The task is to find the biaxial strain in the (0001) plane at which ZnTe (wurtzite) has a mean nearest-neighbour distance of 2.645 Å, within 0.001 Å, using MACE-MPA-0+D3(BJ) calculations in MACE. Runs are possible at -0.5, 0, +0.5 and +1 %, and at no other settings.

The search opens at 0 %, with a result of 2.650 Å.

The result so far is too high, and physics points the way: stretching a crystal usually moves its atoms apart. Moving accordingly to −0.5 % gives 2.645 Å. Close enough: the search is complete.